# Finding the pressure that gives NbP (I4_1md) a target volume per atom

The aim is to find the pressure at which NbP (I4_1md) has a volume per atom of 15.003 Å³, to within 0.030 Å³. Calculations use PBEsol in Quantum ESPRESSO 7.5. Runs are possible only at 0, 2.5, 5 and 7.5 GPa.

The search begins at 0 GPa, which gives 15.544 Å³. The current result is too high. It is known that pressure lowers the volume per atom. This points to 5 GPa, which gives 15.174 Å³. From a straight line through the last two points, the target lies at about 7.3 GPa. The run at 7.5 GPa gives 15.007 Å³. The result meets the target of 15.003 Å³ within the tolerance. The search ends after three runs.

The following table gives every run in sequence.

| pressure (GPa) | volume per atom (Å³) |
|---|---|
| 0 | 15.544 |
| 5 | 15.174 |
| 7.5 | 15.007 |